Among 10 crystals that contain tellurium, we look for one whose effective hole mass is 0.29 mₑ, to within 0.02 mₑ. Each candidate is calculated separately with LDA, using SIESTA. Earlier calculations provide the minimum direct gap of every candidate, which we collect here.

| candidate | structure | minimum direct gap (eV) |
|---|---|---|
| MgHgTeSe | R3m | 0.338 |
| MgPbTeSe | R3m | 0.980 |
| RbInTe2 | I4/mcm | 1.171 |
| NaIn2CuTe2Se2 | C2 | 0.350 |
| BeCd2HgTe4 | Pmm2 | 0.722 |
| Zn4Te2SeS | P3m1 | 0.475 |
| Al4TeSe2S | R3m | 1.337 |
| Al2TeSe | P-6m2 | 1.082 |
| CdTe | zinc blende | 0.707 |
| Cd2PbTe2Se | Imm2 | 1.095 |

Among crystals that contain tellurium, a larger minimum direct gap has mostly gone together with a larger effective hole mass in earlier results. This helps us decide which candidate to try next.

For BeCd2HgTe4, the first crystal we calculate, the effective hole mass is 0.16 mₑ. We are below the target, and a crystal with a larger minimum direct gap comes next: MgPbTeSe, at 0.980 eV. Its result is 0.26 mₑ. The last two results give a linear estimate. The target should lie at a minimum direct gap of about 1.057 eV. Among those left, Al2TeSe is closest at 1.082 eV. It yields 0.29 mₑ. This crystal is the one we were looking for, so the search ends here.